Goal of this workflow: among 16 crystals that contain tin, find one whose longitudinal speed of sound is within 0.1 km/s of 5.7 km/s. The candidates are calculated one at a time in MACE at the MACE-MPA-0 level.

The table below lists the mean atomic mass of each candidate, which is already known.

```
candidate    structure  mean atomic mass (u)
GeSn3C2         C222_1                    75
SnPb3Te4         Pm-3m                   156
Ni3CuSn2          Immm                    80
HfSn3Se8          R-3m                    97
Sn2As2O7         Fd-3m                    45
ZnSnO3          Pca2_1                    46
Ca12SiSn3O4      Im-3m                    46
ZnSnAs2          I-42d                    83
SnO2              Pbca                    50
CdGe2SnO7           C2                    44
Ag5PdSn2          Pmm2                   110
YMn6Ge5Sn        P-6m2                    69
InAuPdSn          P3m1                   134
Mg2SnO4         spinel                    33
Ni3Ag3Sn2        P-4m2                    92
Cd4SiSnO8         P2/m                    52
```

The search draws on a trend seen in earlier results for crystals that contain tin: a higher mean atomic mass mostly comes with a lower longitudinal speed of sound. We start with SnPb3Te4, which gives 3.0 km/s. Since we fell short, the next choice is ZnSnAs2, with a lower mean atomic mass of 83 u. Its result is 4.2 km/s. Too low, so we pick a candidate with a lower mean atomic mass. CdGe2SnO7 has 44 u and gives 5.7 km/s. The result lies within the tolerance, which makes this crystal the answer.